Here the search runs over 13 crystals of two elements, seeking a density of 4.2 g/cm³ within 0.2 g/cm³. We compute one candidate at a time, with PBE in VASP 6.6.1.

The table below gives the known mean atomic mass of each candidate.

| candidate | structure | mean atomic mass (u) |
|---|---|---|
| Si4N | I-43m | 25.3 |
| Sc3Cu | I4/mmm | 49.6 |
| SnS4 | P4/mmm | 49.4 |
| PN2 | Ibam | 19.7 |
| YAs4 | Im-3m | 77.7 |
| WP | CsCl type | 107.4 |
| CaH3 | P4/mbm | 10.8 |
| Zr4H | Im-3m | 73.2 |
| SiGe5 | P4/mmm | 65.2 |
| MoTe2 | R-3m | 117.0 |
| Si7P | P-4m2 | 28.4 |
| CrI | P6/mmm | 89.4 |
| In2C | CdI2 type | 80.6 |

Among crystals of two elements, a higher mean atomic mass has mostly gone together with a higher density in earlier results, and we use this to choose.

The first candidate is Si7P, with a density of 2.7 g/cm³. That is too low, so next we take a crystal with a higher mean atomic mass: SnS4, whose mean atomic mass is 49.4 u. It gives 3.6 g/cm³. A straight line through the last two results puts the target at a mean atomic mass of about 63.4 u. Of the candidates left, SiGe5 comes nearest (65.2 u), and it gives 4.3 g/cm³. That matches 4.2 g/cm³ within the tolerance, so this crystal is the one sought, found after three runs.